Screening crystals of three elements for a target maximum zone-centre phonon frequency without LO shift

Calculations with SevenNet-0 in SevenNet 0.13.0 are made one candidate at a time to find which of 11 crystals of three elements has a maximum zone-centre phonon frequency without LO shift of 175 cm⁻¹, within 20 cm⁻¹.

The mean atomic mass of each candidate is already known and is listed below.

| candidate | structure | mean atomic mass (u) |
|---|---|---|
| TiCu2Pt | F-43m | 92.51 |
| ZnSnO2 | Pmmn | 54.02 |
| CuAsTe2 | R-3m | 98.42 |
| InCuO | Cmme | 64.79 |
| GaAuO2 | P3m1 | 74.67 |
| LiScTe2 | R3m | 76.77 |
| Li2Se3C | C2/m | 43.80 |
| MgTiO3 | C2/c | 24.03 |
| Zr10Al3Sn3 | P-62m | 84.33 |
| HfVFe2 | Heusler | 85.28 |
| WMo7N8 | Cm | 60.47 |

Among crystals of three elements, those with a higher mean atomic mass have mostly had a lower maximum zone-centre phonon frequency without LO shift in earlier results, and the search uses this as a guide.

Candidate 1 is ZnSnO2, and the result is 447 cm⁻¹.

The value lies above the target, so LiScTe2, whose mean atomic mass is higher at 76.77 u, is calculated next. It gives 280 cm⁻¹.

From a straight line through the last two results, the target corresponds to a mean atomic mass of about 91.07 u. The nearest candidate left is TiCu2Pt, with 92.51 u. It gives 166 cm⁻¹.

This crystal therefore meets the criterion, and the search stops after three runs.